The task is to find the pressure at which the change in volume per atom of Ba2TiSnO6 (Fm-3m) reaches −3.3 %, within 0.2 %. We answer it with PBEsol calculations in GPAW. Here the available settings are 2, 4, 6 and 8 GPa, and results exist for no others.

We begin at 2 GPa and obtain −1.2 %. We started at one end of the available settings, and the value there is too high. Only the settings on the opposite side can help, so the next run uses 4 GPa and yields −2.3 %. On a straight line through the last two points, the target lies at about 5.8 GPa. The closest setting we can use is 6 GPa, and there the result is −3.3 %. That is close enough to the target, and the search is complete after three runs.